CuGePS (R3m): adjusting share of Cu replaced by Ag to reach a required lattice parameter c

In this example, runs with PET-MAD-S 1.6 in UPET are made at different settings of share of Cu replaced by Ag until the lattice parameter c of CuGePS (R3m) lies within 0.090 Å of 19.311 Å. Calculations are available only at the following settings: 0, 25, 50, 75 and 100 %.

At 100 %, the starting point, the result is 20.319 Å. An extreme setting was used first, and the value it produced is above the target. Because no setting lies further out, the search proceeds inward to 75 %, which gives 19.779 Å. A straight line through the last two runs reaches the target at about 53 %. The nearest available setting is 50 %, which gives 19.275 Å. This is within the tolerance, so the search ends.

The table that follows summarizes every run above, ordered as performed.

| share replaced (%) | c (Å) |
|---|---|
| 100 | 20.319 |
| 75 | 19.779 |
| 50 | 19.275 |